Here the task is to find which biaxial strain in the (001) plane gives TaW7 (C2/m) a density of 19.33 g/cm³, within 0.02 g/cm³, and PET-MAD-S 1.6 calculations in UPET do the work. Keep in mind, though, that runs are possible at -2.25, -1.5, -0.75 and 0 % and nowhere in between.

First we try 0 %. That gives 18.85 g/cm³. What we have so far is too low. Physics helps here: stretching a crystal usually lowers its density. Following that, the next setting is −1.5 %, and it gives 19.18 g/cm³.

A straight line through the last two runs reaches the target at about −2.18 %. The nearest setting we can use is −2.25 %, and it gives 19.34 g/cm³. That is close enough, and with three runs made the search is finished.